The task is to find, among 10 crystals that contain selenium, a crystal whose minimum direct gap is 1.284 eV, with a tolerance of 0.060 eV. Each candidate is calculated in turn using SCAN in VASP. Before these calculations, the structures were relaxed with r2SCAN.

For each candidate we already know the mean atomic mass, as listed below.

```
candidate,structure,mean atomic mass (u)
Ag3PSe4,Pmn2_1,83.81
Mg4BeSe5,I-4,50.11
Rb5NaSe3,P-62m,76.36
Zn2CdSe3,P3m1,80.01
LaSc3Se6,Imm2,74.76
Sn2Pb3Se4S,Cm,120.70
Sc2GeTe2Se2,I-4m2,82.24
LiInSe2,Pna2_1,69.93
Zn5HgSe2S4,Cm,67.81
BeCd4Se5,I-4,85.35
```

The choice is guided by earlier results for crystals that contain selenium, in which those with a higher mean atomic mass mostly have a smaller minimum direct gap.

We start with Ag3PSe4. Its minimum direct gap is 0.919 eV. Since the value falls short of the target, the next candidate should have a lower mean atomic mass. This is LaSc3Se6, at 74.76 u, which yields 1.007 eV. That is too low, so the next candidate is a crystal with a lower mean atomic mass: Zn5HgSe2S4, whose mean atomic mass is 67.81 u. It gives 1.261 eV. Since this agrees with 1.284 eV, the crystal sought has been found, after three runs.